Substitution energy across carbon-doped crystals: finding a crystal with a set value

We are given 12 carbon-doped crystals and need one with a substitution energy of -0.61 eV, to within 0.09 eV. Candidates are calculated one by one using PBE in VASP 6.6.1. From earlier calculations we already have the change in volume per atom for every candidate:

```
candidate  crystal structure                                                             defect  change in volume (%)
Zr3Sn3N8                R-3m                                          C-doped, cell of 28 atoms                  0.92
Hf3Si3N8                  R3                                          C-doped, cell of 28 atoms                  1.23
Zr3HfN4                 Pmmm                                          C-doped, cell of 32 atoms                  0.48
Co                       fcc                                          C-doped, cell of 27 atoms                  0.48
GaInAsN                  R3m                                          C-doped, cell of 28 atoms                  0.05
Si3N4                 P6_3/m                                          C-doped, cell of 42 atoms                  0.96
BaAl5O9             P6_3/mmc                                          C-doped, cell of 30 atoms                  1.74
Hf3Ge3N8                  R3                                          C-doped, cell of 28 atoms                  1.18
AlGaIn4P6                 Pm                                          C-doped, cell of 24 atoms                 -3.89
W3MoN4                 P-6m2                                          C-doped, cell of 24 atoms                  0.04
ZrHfNbN3                Imm2                                          C-doped, cell of 30 atoms                  0.43
YScGaN3                 P3m1  C-doped, −3% biaxial strain in the (0001) plane, cell of 24 atoms                  0.49
```

To guide the choice, we use a trend from earlier results for carbon-doped crystals: those with a larger change in volume per atom mostly have a higher substitution energy.

To start, we take C-doped Zr3Sn3N8, which gives 3.19 eV. To bring the value down, C-doped GaInAsN is calculated (change in volume per atom 0.05 %, smaller): 1.54 eV. To bring the result down, the search picks a crystal with a smaller change in volume per atom: C-doped W3MoN4 (0.04 %). It gives -0.57 eV. Here we have found the crystal in question, and no further run is needed.